Here the task is to find, among 8 films that contain oxygen, a crystal with an ionisation energy of 5.099 eV, within 0.100 eV. The ionisation energy is calculated in CP2K with PBE+D4, candidate by candidate. The crystal structures had been relaxed beforehand with PBEsol.

Earlier calculations give the band gap of each candidate, as listed below.

| candidate | crystal structure | film | band gap (eV) |
|---|---|---|---|
| Ca4P2O(100) | I4/mmm | 4.5 Å | 1.2 |
| KLaC2O6(010) | Cm | 5.2 Å | 4.2 |
| Ag2O(111) | Pn-3m | 8.1 Å | 0.5 |
| CaSb2O6(11-20) | P-31m | 5.3 Å | 1.8 |
| SiO2(0001) | P3_221 | 9.1 Å | 4.0 |
| InCuO2(11-20) | P6_3/mmc | 5.0 Å | 0.2 |
| ZnO(10-10) | wurtzite | 11.2 Å | 1.0 |
| Li2HIO(001) | Pnma | 6.5 Å | 4.0 |

Among films that contain oxygen, a larger band gap has mostly gone together with a higher ionisation energy in earlier results, and the choice of candidates follows this trend.

The first candidate is InCuO2(11-20), whose ionisation energy comes out as 4.504 eV.

To raise the value, a crystal with a larger band gap is needed. Ag2O(111), with 0.5 eV, gives 5.125 eV.

This crystal is therefore the one sought, and the search ends.